Finding the biaxial strain in the (0001) plane at which Ti (hcp) reaches a target Drude plasma energy

We want the biaxial strain in the (0001) plane at which Ti (hcp) has a Drude plasma energy of 3.904 eV. A tolerance of 0.005 eV is allowed. The runs use AM05 in VASP. The available settings are -1.6, -0.8, 0, +0.8 and +1.6 %. No other values can be run.

The search begins at 0 %, where the value is 3.922 eV. That is above the target. A single run cannot tell the direction, so we also try +1.6 %. It gives 3.949 eV.

The linear estimate from the last two runs is about -1.07 %. We take -0.8 %, the closest available setting. The result is 3.901 eV. Close enough. The search stops after three runs.